We search 15 crystals that contain aluminium for a c-axis product of resistivity and mean free path of 9.68 ×10⁻¹⁶ Ω m², within 0.60 ×10⁻¹⁶ Ω m², calculating one candidate after another with r2SCAN in the unnamed code.

Here is the Fermi velocity of each candidate, as found in earlier calculations.

| candidate | structure | mean Fermi velocity (×10⁵ m/s) |
|---|---|---|
| TaAl2Cu | P4/mmm | 6.85 |
| TiAl2Rh | P4/mmm | 4.04 |
| Ti2AlPt | P3m1 | 2.71 |
| TiAl | I4_1/amd | 3.38 |
| AlIr2W | P4/mmm | 8.84 |
| AlCo2Mo | P4/mmm | 4.59 |
| TiTaAlRu | P4mm | 2.62 |
| AlCuIrRu | P4mm | 2.89 |
| Zr2AlN | R-3m | 4.94 |
| TiAlAg | I4mm | 4.18 |
| Al2RhIr | P4/mmm | 4.79 |
| AlRhRuW | P4mm | 5.36 |
| AlNiRh | P3m1 | 4.84 |
| Al2CuIr | P4/mmm | 7.40 |
| Hf2AlN | R-3m | 5.49 |

Earlier results for crystals that contain aluminium show that those with a higher Fermi velocity mostly have a smaller c-axis product of resistivity and mean free path. We use this to choose the next candidate.

Starting with TiAl2Rh, we get 13.80 ×10⁻¹⁶ Ω m².

Too high. We move to a higher Fermi velocity and take AlCo2Mo, with 4.59 ×10⁵ m/s, which gives 14.18 ×10⁻¹⁶ Ω m².

AlCo2Mo went the wrong way despite its Fermi velocity. So Fermi velocity alone does not decide it, and the search goes on. Since that is too high, we choose AlRhRuW, with a higher Fermi velocity of 5.36 ×10⁵ m/s, and obtain 9.47 ×10⁻¹⁶ Ω m².

The search stops with this crystal, since it is the one we were looking for.